## The shear strain between [001] and [100] at which Al3Cu2Pt (P4/mmm) attains a given mean nearest-neighbour distance

The task is to find the shear strain between [001] and [100] that brings the mean nearest-neighbour distance of Al3Cu2Pt (P4/mmm) to 2.570 Å, within 0.001 Å, with PBEsol calculations in VASP. Calculations are available only at 0, +1.12, +2.25 and +3.38 %.

The first run, at 0 %, gives 2.597 Å. The first run, at the extreme end of the available settings, gives a value above the target, so only the settings on one side remain. The next is +2.25 %, which gives 2.579 Å. Drawn through the last two runs, a straight line meets the target at about +3.4 %. The next run is at +3.38 %, the nearest setting, and gives 2.569 Å. This lies within the tolerance, and the search ends after three runs.